The question is at which pressure the volume per atom of LaCuS2 (P2_1/c) reaches 17.189 Å³, within 0.100 Å³. Calculations with PBEsol in CP2K answer it. Runs could be performed at 0, 4, 8 and 16 GPa and at no other settings.

The search starts at 4 GPa, which gives 19.129 Å³. It is known that pressure lowers the volume per atom. As the current value is too high, the next run uses 16 GPa and gives 17.202 Å³. This falls within the tolerance, which concludes the search.